Finding the pressure that gives HfN (rock salt) the wanted Fermi velocity

So, for HfN (rock salt), we're looking for the pressure where the Fermi velocity comes out at 11.000 ×10⁵ m/s, within 0.010 ×10⁵ m/s. Each run is a PBEsol+SOC calculation in FLEUR. One thing to keep in mind is that the structures were relaxed beforehand with a different method, PBEsol. Our options for the calculation are 0, 2, 4, 6 and 8 GPa. Any answer has to be one of these.

At 0 GPa, the first calculation comes out at 10.870 ×10⁵ m/s. Look at where we started: an end of the range, and the value was already too low. Only one direction is left, so we go to 2 GPa, which gives 10.936 ×10⁵ m/s.

Put a straight line through the last two results and it crosses the target around 3.9 GPa. The closest setting on offer is 4 GPa, which gives 10.999 ×10⁵ m/s. So we are within the tolerance of the target and can stop here.